Goal: find the strain along [11-20] under uniaxial stress at which ZnGeO3 (R3c) has a volume per atom of 9.546 Å³, within 0.008 Å³. We use PBEsol calculations in VASP. The data set covers -2, -1, 0, +1 and +2 % and no other settings.

At 0 %, the first run gives 9.581 Å³.
The current value is too high. The next setting is -2 %, because stretching a crystal usually gives it more volume. The result is 9.509 Å³.
A linear estimate places the target at about -1.0 %. So the next run is at -1 %, which gives 9.543 Å³.
The target is met within the tolerance. The search ends after three runs.